The task in this entry is to find, among 12 films with (010) faces, one whose density of states near the Fermi level is 0.596 states/eV per atom within 0.040 states/eV per atom. Each candidate is calculated separately with PBEsol in Quantum ESPRESSO 7.5.

The mean nearest-neighbour distance of each candidate is known from earlier calculations and is listed below.

```
candidate      crystal structure                     film  mean nearest-neighbour distance (Å)
RuWO5(010)                  Amm2                    5.9 Å                                1.869
TaNbB2(010)                 Amm2                    8.2 Å                                2.073
Mn2AsP(010)               Pmc2_1                   11.8 Å                                2.269
TaW(010)                    Cmm2                    6.9 Å                                2.725
Zr6CN5(010)                 Cmmm                    6.9 Å                                2.225
W3MoSi8(010)                Immm                    3.9 Å                                2.494
PtIr3(010)                  Pmmn                    7.7 Å                                2.650
MoP2(010)                 Cmc2_1                   11.1 Å                                2.264
ZrHf2Ni3(010)                  –  15 Å, Zr at the surface                                2.602
NiSi(010)                   Pmmn                   14.6 Å                                2.313
CoWP(010)                   Pnma                    5.6 Å                                2.256
TiSi(010)                   Cmmm                   12.4 Å                                2.617
```

I choose candidates with the help of earlier results for films with (010) faces: in these, the mean nearest-neighbour distance and the density of states near the Fermi level mostly rise together, so a larger mean nearest-neighbour distance points to a higher density of states near the Fermi level. A first calculation, for TiSi(010), gives a density of states near the Fermi level of 0.674 states/eV per atom. That is too high, so I turn to a crystal with a smaller mean nearest-neighbour distance: ZrHf2Ni3(010), whose mean nearest-neighbour distance is 2.602 Å. It gives 0.739 states/eV per atom. With ZrHf2Ni3(010) the value moved the wrong way, which shows that mean nearest-neighbour distance is not the only factor. I carry on. To bring the value down I take W3MoSi8(010), whose mean nearest-neighbour distance of 2.494 Å is smaller. It yields 1.161 states/eV per atom. The result for W3MoSi8(010) moved away from the target, against the rule of thumb, so mean nearest-neighbour distance is not all that counts. I continue the search. To bring the value down I take TaNbB2(010), whose mean nearest-neighbour distance of 2.073 Å is smaller. It yields 0.591 states/eV per atom. This crystal fits 0.596 states/eV per atom, and it ends the search after four runs.